Here the aim is to find, among 11 crystals of space group P6/mmm, one with a Debye temperature of 432.68 K, within 20.00 K. The calculations use PET-MAD-S 1.6 in UPET and cover one candidate at a time.

For each candidate, the known mean atomic mass is listed below.

| candidate | mean atomic mass (u) |
|---|---|
| BaBi2 | 185.10 |
| VB2 | 24.19 |
| Ta4Cu3 | 130.63 |
| YSi2 | 48.36 |
| NbB2 | 38.18 |
| MoO3 | 35.99 |
| Ti | 47.87 |
| Li2Ag | 40.58 |
| Nb4Al3 | 64.65 |
| HfB2 | 66.70 |
| TaB2 | 67.52 |

Earlier work on crystals of space group P6/mmm gives a rule. A higher mean atomic mass mostly means a lower Debye temperature. The search follows this rule.

The search starts with YSi2. It gives 329.80 K. This falls short of the target. The next crystal, MoO3, has a lower mean atomic mass of 35.99 u. Its result is 688.06 K. By a linear estimate, the target needs a mean atomic mass of about 44.81 u. Among the remaining crystals, Ti is closest (47.87 u). It gives 446.28 K. That matches the target. No further crystal needs to be checked.